The volume per atom of ZrS2 (CdI2 type) is to be brought to 22.213 Å³, within 0.030 Å³, by adjusting the biaxial strain in the (0001) plane. Each run is a PBE+D3(BJ) calculation in VASP. The settings open to calculation are restricted to 0, +0.5, +1 and +1.5 %.

The initial run is made at 0 % and gives 21.790 Å³. The last value was too low, and stretching a crystal usually gives it more volume. Accordingly, +1 % is tried next and yields 22.136 Å³.

The last step went the right way but not far enough, so the next run is at +1.5 %, further on. It gives 22.308 Å³. The target of 22.213 Å³ lies between the results for +1 % and +1.5 %, which are neighbouring settings, but neither falls within the tolerance. The closer of the two is +1 %, at 22.136 Å³. A linear interpolation between them reaches the target at about +1.22 %.